# Search for the biaxial strain in the (001) plane that gives Si2GeN4 (P2_1/m) the wanted minimum direct gap

Calculations with HSE06@PBE (GPAW) were used to establish which biaxial strain in the (001) plane brings the minimum direct gap of Si2GeN4 (P2_1/m) to 5.049 eV, with a tolerance of 0.010 eV. The geometries used here come from an earlier relaxation with PBE. Only the settings -2, -1, 0, +1 and +2 % were accessible in the calculations.

The first run, at 0 %, gives 5.133 eV. One value that is too high does not indicate how the setting should change, so +1 % is tried next and gives 5.051 eV. Since this is within the tolerance, no further runs are needed, and the search is complete after two runs.